I ask at which biaxial strain in the (001) plane the band gap of Sc2Al3InN6 (Cm) reaches 2.289 eV, within 0.004 eV, and answer it with r2SCAN calculations in VASP. Only the settings -4.5, -3, -1.5 and 0 % are open to calculation.

Beginning with −3 %, I get 2.217 eV. This lies too low, but from one point I cannot tell which way the setting should move. A second run at 0 % gives 2.198 eV.

Since the last step led away from the target, the next run is at −4.5 %, on the other side. It gives 2.286 eV. The result falls inside the tolerance, and I stop the search at this point.